Calculations with LDA in CP2K 2026.2 were run to find the pressure that brought the mean nearest-neighbour distance of MoTeS (R3m) to 2.4897 Å within 0.0008 Å. The available runs covered 0, 1, 2 and 4 GPa, and nothing in between or beyond.

At 0 GPa, the initial run yielded 2.5048 Å. The last result was too high. The next setting, 2 GPa, was chosen on the side indicated by the fact that pressure usually brings the atoms closer together. It gave 2.4970 Å. A straight line through the last two runs reached the target at about 3.9 GPa. The nearest available setting was 4 GPa, which gave 2.4897 Å. This satisfied the target value, 2.4897 Å, within the tolerance. The search was stopped after three runs.